# Screening iron-doped crystals for a crystal with a given change in volume per atom

We search 12 iron-doped crystals for a change in volume per atom of 1.38 %, within 0.10 %, running PBE in GPAW 26.7.0 for one candidate at a time. The table below lists the distance to the site's neighbours for each candidate, taken from earlier calculations.

| candidate | crystal structure | defect | mean distance to neighbours (Å) |
|---|---|---|---|
| Si3Ge4Pb | Amm2 | Fe-doped, cell of 32 atoms | 2.367 |
| AlGa2As3 | P3m1 | Fe-doped, cell of 36 atoms | 2.411 |
| Zn5CdO6 | P3m1 | Fe-doped, cell of 36 atoms | 1.972 |
| SiGeO4 | Cmmm | Fe-doped, cell of 24 atoms | 1.891 |
| SiGe | P-6m2 | Fe-doped, cell of 36 atoms | 2.344 |
| CoF2 | P4_2/mnm | Fe-doped, cell of 24 atoms | 2.069 |
| GaF3 | R-3c | Fe-doped, cell of 32 atoms | 1.960 |
| AlGa2SbAs2 | P3m1 | Fe-doped, cell of 24 atoms | 2.492 |
| VB2 | P6/mmm | Fe-doped, cell of 24 atoms | 2.298 |
| YGa5Co | P4/mmm | Fe-doped, cell of 28 atoms | 2.471 |
| AlGa5As6 | C222 | Fe-doped, cell of 24 atoms | 2.427 |
| CoNiSi4 | Pmmn | Fe-doped, cell of 24 atoms | 2.319 |

The choice is guided by earlier results for iron-doped crystals, where a larger distance to the site's neighbours mostly went along with a smaller change in volume per atom.

For Fe-doped CoNiSi4, the first crystal calculated, the change in volume per atom is 0.14 %. That's too low, so next is a crystal with a smaller distance to the site's neighbours: Fe-doped CoF2, at 2.069 Å. It gives 0.45 %. Because the result is too low, Fe-doped SiGeO4 is calculated next. Its distance to the site's neighbours of 1.891 Å is smaller, and it yields 1.61 %. Following a straight line through the last two points, we look for a distance to the site's neighbours near 1.926 Å. That leads to Fe-doped GaF3 (1.960 Å), with a result of 1.39 %. The value is within the tolerance, so the search ends with this crystal after four runs.